Finding the pressure at which ZrMoSiGe (Pmmm) reaches a target Fermi velocity

The pressure is sought at which the Fermi velocity of ZrMoSiGe (Pmmm) reaches 6.09 ×10⁵ m/s, within 0.02 ×10⁵ m/s. This is answered by calculations with r2SCAN in VASP. The runs are limited to 0, 3, 6 and 12 GPa.

A first run at 0 GPa gives 5.76 ×10⁵ m/s. Too low a value was returned by the first run. That run had been made at an extreme setting. For this reason the remaining candidates all lie on one side, and 6 GPa is taken next. The result is 5.94 ×10⁵ m/s. A straight line through the last two runs reaches the target at about 11.0 GPa. The nearest available setting is 12 GPa. It gives 6.10 ×10⁵ m/s. This is within the tolerance, and the search ends.